### Locating the strain along [0001] under uniaxial stress at which BaInAuAs2 (P3m1) reaches a target transverse strain

For BaInAuAs2 (P3m1), we vary the strain along [0001] under uniaxial stress until the transverse strain matches 0.674 % within 0.070 %. All runs use MACE-MPA-0 in MACE. The available settings are limited to -3, -1.5, +1.5 and +3 %.

The search begins at +3 %, which gives -0.627 %. The current value is too low. Since a crystal that is stretched in one direction usually shrinks across it, the next run uses -1.5 % and gives 0.331 %. A straight line through the last two runs reaches the target at about -3.1 %. The nearest available setting is -3 %, which gives 0.689 %. The search therefore ends after three runs, since the result falls within the tolerance.